Selection of crystals of three elements by minimum direct gap

For 12 crystals of three elements, the minimum direct gap is calculated successively with B3LYP in VASP until one is found with a value of 2.365 eV, within 0.200 eV. The atomic positions and cell shapes were taken from earlier relaxations carried out with PBEsol. For all candidates, the mean atomic mass is available beforehand and appears in the table that follows.

```
candidate	mean atomic mass (u)
MoTeO6 (P2_1/m)	39.9
In2SbAs (P-4m2)	106.6
Sc5In2N7 (C2/m)	39.5
PbTiO3 (cubic perovskite)	60.6
BeHg2Te3 (P3m1)	132.2
Y3GaN4 (P-4m2)	49.1
GaAl3N4 (Cm)	25.8
CdTiO3 (R3c)	41.7
GeSnTe2 (R-3m)	111.6
Al2InAs3 (I-4m2)	65.6
BeSeO4 (I-4)	25.3
RbBaI3 (Pnma)	120.7
```

Prior results for crystals of three elements suggest that the minimum direct gap is mostly smaller where the mean atomic mass is higher, and the search makes use of this relation.

The search begins with GaAl3N4, for which the calculation gives 5.385 eV.

This result is too high, so a crystal with a higher mean atomic mass is taken next: Al2InAs3, whose mean atomic mass is 65.6 u. It gives 2.240 eV.

The value lies within the tolerance of the target, and the crystal sought has been identified after two runs.